# Log: volume per atom of Te (Pm-3m) as a function of biaxial strain in the (001) plane

Using PBE in Quantum ESPRESSO, I vary the biaxial strain in the (001) plane until the volume per atom of Te (Pm-3m) is 33.664 Å³ to within 0.100 Å³. For this, I am restricted to runs at -2, -1, 0, +1 and +2 %.

Starting at 0 %, I get 32.672 Å³.

So far the result is too low. I know that stretching a crystal usually gives it more volume, so the next setting to try was +1 %. It gave 33.154 Å³.

A straight line through the last two runs reaches the target at about +2.1 %. The nearest setting available is +2 %, which gives 33.656 Å³.

Close enough to 33.664 Å³. Search done.

All runs from this entry, in the order I carried them out, are in the table below.

```json
[
  {"strain (%)": 0, "volume per atom (Å³)": 32.672},
  {"strain (%)": 1, "volume per atom (Å³)": 33.154},
  {"strain (%)": 2, "volume per atom (Å³)": 33.656}
]
```